Finding the biaxial strain in the (001) plane that gives HBr (Cmc2_1) a target band gap

The task is to find the biaxial strain in the (001) plane at which HBr (Cmc2_1) has a band gap of 5.19 eV, within 0.01 eV. Calculations with r2SCAN in Quantum ESPRESSO 7.5 provide the answer. Before these calculations, another method, r2SCAN+D3(BJ), relaxed the structures. Only the settings -2.4, -1.2, 0, +1.2 and +2.4 % are available for runs.

A first calculation at 0 % gives 5.13 eV. Too low, and with only one point you cannot tell the direction. The next run, at +2.4 %, gives 5.19 eV. With this result the search is complete.